**Adjusting pressure to reach a target minimum direct gap in HC2 (P2_1/c)**

At which pressure does the minimum direct gap of HC2 (P2_1/c) come to 2.982 eV, to within 0.020 eV? This question is addressed through HSE06+D3 calculations carried out in VASP. The available settings are limited to 0, 2, 4 and 6 GPa, and calculations at intermediate values are not possible.

The initial run was made at 0 GPa and produced 3.264 eV. The first run used the setting at one end of the range, and its value came out too high. That leaves only the settings on one side, so 4 GPa is tried next. It gives 2.986 eV. The search is therefore complete: 4 GPa gives 2.986 eV, which meets the target.